# In search of the right pressure: the lattice parameter a of BaCaTiNbO6 (P4mm)

Calculations with PET-MAD-S 1.6, performed in UPET 0.3.1, are used to locate the pressure at which BaCaTiNbO6 (P4mm) has a lattice parameter a of 3.996 Å, within 0.005 Å. Calculations are available only at the following settings: 0, 5, 10 and 15 GPa.

At 10 GPa, the starting point, the calculation returns 3.928 Å.

It is well established that pressure usually shortens the lattice parameters. As the current result was too low, the setting 0 GPa was the sensible next choice, and it returned 3.994 Å.

This satisfies the requirement. The setting 0 GPa gives 3.994 Å, close enough to 3.996 Å, after two runs.